Which of 11 crystals that contain antimony has a maximum zone-centre phonon frequency without LO shift of 282 cm⁻¹, within 20 cm⁻¹? I calculated the maximum zone-centre phonon frequency without LO shift for one candidate at a time, using PET-OMat-S in UPET.

The table gives the known mean atomic mass of each candidate.

| candidate | mean atomic mass (u) |
|---|---|
| Ga2InSb2As (Imm2) | 95.45 |
| HfPbSbN (P3m1) | 130.36 |
| Mg4PbSb2P2 (P4/mmm) | 67.77 |
| PrNi2Sb2 (I4/mmm) | 100.36 |
| Al2Ga4Sb3P3 (Pm) | 65.92 |
| Sr4NbSbS8 (C2/m) | 58.69 |
| AlSb (Pa-3) | 74.37 |
| InBSbN (R3m) | 65.35 |
| Sc2FeSbO6 (Cm) | 36.35 |
| LiHgSnSb2 (P-4m2) | 113.95 |
| In6Sb5P (Pmm2) | 110.72 |

Earlier results for crystals that contain antimony point to a rule that holds for most of them: a higher mean atomic mass goes with a lower maximum zone-centre phonon frequency without LO shift. The candidates were picked on that basis.

I started with Sr4NbSbS8. Its maximum zone-centre phonon frequency without LO shift comes out as 347 cm⁻¹. The result is above the target, so I took Al2Ga4Sb3P3, with a higher mean atomic mass of 65.92 u. It gives 390 cm⁻¹. Contrary to expectation from mean atomic mass, the result for Al2Ga4Sb3P3 lies further from the target. The search continues with another candidate. Since the value is too high, the next choice is Mg4PbSb2P2, whose mean atomic mass is higher at 67.77 u. The result is 356 cm⁻¹. Since the value is too high, the next choice is AlSb, whose mean atomic mass is higher at 74.37 u. The result is 290 cm⁻¹. So this crystal is the one that was wanted, and no further candidates need to be checked.